Which of 17 crystals that contain sodium has a density of 1.854 g/cm³, within 0.200 g/cm³? We calculate the density one candidate at a time with PBEsol in VASP 6.6.1.

Below is the mean atomic mass for all candidates, known before the search starts.

| candidate | structure | mean atomic mass (u) |
|---|---|---|
| NaSnF3 | cubic perovskite | 40 |
| NaScTe2 | P4/mmm | 81 |
| NaMgF3 | cubic perovskite | 21 |
| NaCl3 | Pm-3n | 32 |
| Cs2NaScCl6 | Fm-3m | 55 |
| NaRhTe | P-6m2 | 84 |
| NaHgH3 | P2/c | 45 |
| NaInH4 | F-43m | 24 |
| NaB | CsCl type | 17 |
| NaScSe2 | P4/mmm | 56 |
| NaScTe2 | P4mm | 81 |
| Na2ZnF4 | I-4 | 27 |
| NaCl | P4mm | 29 |
| NaHg3 | Fm-3m | 156 |
| NaH | zinc blende | 12 |
| NaI | P1 | 75 |
| NaLaTe2 | P4/nmm | 104 |

To pick the next candidate, it helps that in earlier results for crystals that contain sodium, those with a higher mean atomic mass mostly had a higher density. To start, we calculate NaHgH3 and get 6.230 g/cm³. Being too high, this points towards a lower mean atomic mass. The candidate NaH, with a mean atomic mass of 12 u, gives 1.171 g/cm³. The linear estimate from the last two results is a mean atomic mass of about 16 u. We take NaB, at 17 u the nearest one left, and get 1.890 g/cm³. This crystal meets the requirement, which finishes the search after three runs.